### Screening films with (001) faces for a chosen ionisation energy

I looked for a crystal among 9 films with (001) faces whose ionisation energy is 7.014 eV to within 0.100 eV, computing one at a time with PBEsol in GPAW. The band gap of every candidate is already known from previous calculations:

```
candidate	crystal structure	film	band gap (eV)
PbF2(001)	Pnma	3.8 Å	4.4
Ir2SbAsS2(001)	P2_1	5.9 Å	0.4
KCl(001)	rock salt	6.2 Å	5.0
Ca3AsN(001)	Pnma	10.0 Å	0.5
TiO2(001)	I4_1/amd	14.3 Å	1.4
ZrO2(001)	P2_1/c	10.4 Å	3.5
CaZnF4(001)	I4_1/a	8.2 Å	5.1
YWN3(001)	C2/c	11.6 Å	1.6
SnTe(001)	rock salt	9.4 Å	0.2
```

Among films with (001) faces, those with a larger band gap have mostly had a higher ionisation energy in earlier results. That guides which candidate to try.

I started with SnTe(001). Its ionisation energy comes out as 4.121 eV. As the value fell short of the target, ZrO2(001), whose band gap is larger at 3.5 eV, was calculated next and gave 7.064 eV. This crystal fits, so the search stops.